### A crystal with a chosen maximum zone-centre phonon frequency without LO shift, picked from crystals of space group P4mm

This entry searches 17 crystals of space group P4mm for one with a maximum zone-centre phonon frequency without LO shift of 518.66 cm⁻¹, within 30.00 cm⁻¹. Candidates are calculated one by one with PBE in VASP. Known volume per atom, taken from earlier calculations, per candidate:

| candidate | volume per atom (Å³) |
|---|---|
| PbZrO3 | 14.97 |
| KNaLi2Se2 | 23.00 |
| Rb2Na2PBr | 33.95 |
| KNbSO2 | 18.98 |
| Li2TaNbO6 | 12.75 |
| CsRbClF | 35.65 |
| TaAlCoCu | 13.50 |
| Ca2ZrHfO6 | 14.28 |
| CsTlBrF | 37.98 |
| HfTiPb2O6 | 13.85 |
| Na2TaNbO6 | 12.68 |
| CsRbICl | 50.58 |
| FeCo2Pd | 12.36 |
| KIn2PC | 26.30 |
| CsTlHBr | 39.19 |
| Hf2Sn2PI | 22.74 |
| TiAgRuW | 16.24 |

For crystals of space group P4mm, earlier results indicate that the maximum zone-centre phonon frequency without LO shift is mostly lower where the volume per atom is larger. The search uses this to decide which candidate to try.

Run 1 is Ca2ZrHfO6. Its maximum zone-centre phonon frequency without LO shift comes out as 807.64 cm⁻¹.

That is too high. So the next candidate has a larger volume per atom: KIn2PC, with 26.30 Å³. It gives 362.18 cm⁻¹.

Linear estimate: a volume per atom of about 22.08 Å³. Nearest remaining candidate: Hf2Sn2PI, with 22.74 Å³. Result: 229.77 cm⁻¹.

For Hf2Sn2PI, the value moved the wrong way. The volume per atom is not the only factor. The search goes on. Since the value is too low, the next choice is PbZrO3, with a smaller volume per atom of 14.97 Å³. The result is 535.74 cm⁻¹.

That matches 518.66 cm⁻¹. Search done after four runs.